# Screening crystals of three elements by refractive index at 589 nm

The task is to find, among 15 crystals of three elements, the one with a refractive index at 589 nm of 2.350 within 0.050. Calculations with r2SCAN in VASP treat the candidates one by one.

The table below lists the minimum direct gap for each candidate, taken from earlier calculations.

```
candidate,structure,minimum direct gap (eV)
MgSiO3,R-3,7.22
AlCuO2,P6_3/mmc,2.87
TlSbF8,Amm2,2.18
LiNbO3,P4mm,3.11
Mg5ZnO6,P-6m2,3.48
CdGeP2,I-42d,1.24
NbTlF8,Amm2,2.88
SiC2N4,Pn-3m,4.82
SiGeO4,I-4,5.50
ZnCN2,R-3m,3.78
MgSiO3,Cmcm,6.02
LuYN2,P-3m1,0.97
LaAlO3,R-3c,4.46
VCuO3,R-3,0.75
SrSnO3,I4/mcm,2.50
```

The search relies on a trend from earlier results for crystals of three elements: where the minimum direct gap is larger, the refractive index at 589 nm is mostly lower. Mg5ZnO6 comes first and gives 1.746. That is too low, so the next candidate has a smaller minimum direct gap: TlSbF8, with a minimum direct gap of 2.18 eV. It gives 1.689. Contrary to the rule of thumb, the value for TlSbF8 lies further from the target, so other factors besides the minimum direct gap play a part. Since the value lies below the target, the search picks VCuO3, whose minimum direct gap of 0.75 eV is smaller. It gives 2.369. The crystal therefore fits the target, which ends the search.